# The bulk modulus of crystals of space group Pc and the search for a set value

The search covers 8 crystals of space group Pc. Target: a bulk modulus of 41 GPa, within 5 GPa. Each run is one PET-OMat-S+D3(BJ) calculation in UPET for one candidate.

The table lists the volume per atom for each candidate. These values come from earlier calculations.

```
candidate   volume per atom (Å³)
Mg2SiSnN4                 12.200
Zn2GeSnN4                 12.515
Mg2GeSnN4                 12.899
YInTe2Cl2                 33.179
Sn2Se3S                   25.026
Ga2Cu2SeS3                19.160
GeSeS                     24.578
NaIn2AgSe4                28.892
```

We use a trend from earlier results. In crystals of space group Pc, the bulk modulus is mostly lower when the volume per atom is larger.

1. We calculate Mg2SiSnN4 first. It gives 142 GPa.
2. The result is above the target. Next: a crystal with a larger volume per atom, namely Sn2Se3S (25.026 Å³). Result: 38 GPa.

This crystal meets the target of 41 GPa. The search ends after two runs.